This entry tracks a search for the biaxial strain in the (0001) plane that brings the band gap of Al2O3 (R-3c) to 6.16 eV, within 0.02 eV, using PBEsol calculations in VASP 6.6.1. Calculations are available only at the following settings: -0.5, 0, +0.5 and +1 %.

A first calculation at 0 % yields 6.03 eV. That is too low, and one run alone does not show which way to move, so a second run was made at +0.5 %. It gives 5.88 eV. A straight-line estimate through the last two runs lands at about −0.43 %. Since −0.5 % is the nearest available setting, that was run next, giving 6.15 eV. That is close enough to the target of 6.16 eV, and the search ends.

The runs described in this entry are summarised below, in the order in which they were run.

| strain (%) | band gap (eV) |
|---|---|
| 0 | 6.03 |
| 0.5 | 5.88 |
| −0.5 | 6.15 |